The aim of this series is to determine at which biaxial strain in the (0001) plane the density of AlGa3InP5 (R3m) reaches 3.89 g/cm³, within 0.01 g/cm³. Calculations with r2SCAN in the unnamed code are used to answer this. The available settings are limited to 0, +0.75, +1.5 and +2.25 %, and calculations at intermediate values are not possible.

The initial run was made at 0 % and produced 3.93 g/cm³. It is established that stretching a crystal usually lowers its density. Given that the value so far is too high, the next setting to examine is +0.75 %, and its result is 3.89 g/cm³. The result is within the tolerance, so no further runs are required.